Finding the biaxial strain in the (100) plane that gives TiPdSi2 (Pmc2_1) a chosen strain normal to the plane

The task is to find the biaxial strain in the (100) plane that brings the strain normal to the plane of TiPdSi2 (Pmc2_1) to 1.314 %, within 0.100 %. Each run is a PBEsol calculation in GPAW. Runs are available only at -1, -0.5, +0.5 and +1 %.

First run: at -0.5 %, the result is 0.629 %.
So far the value is too low. We know that a crystal that is stretched in a plane usually gets thinner across it. The search therefore moves to -1 %. The result is 1.257 %.
The result is close enough to 1.314 %. The search is complete after two runs.